Using PBE in the unnamed plane-wave code, I search for the isotropic strain that gives W (bcc) a shortest interatomic distance of 2.740 Å, with a tolerance of 0.005 Å. Calculations can be run at -2.5, -2, -1.5, -1, -0.5, 0, +0.5, +1, +1.5, +2 and +2.5 %, but not at values in between or beyond these.

The first run, at −1 %, gives 2.730 Å.

At this point the result was too low. It is known that stretching the lattice lengthens the bonds, so the next run used +1 % and gave 2.785 Å.

Drawing a straight line through the last two points, I expect the target at about −0.64 %. The run at −0.5 %, the nearest setting, gives 2.743 Å.

The value is within the tolerance, which completes the search in three runs.

For reference, here are all the runs from this workflow in the order in which they were carried out.

| strain (%) | shortest distance (Å) |
|---|---|
| −1 | 2.730 |
| 1 | 2.785 |
| −0.5 | 2.743 |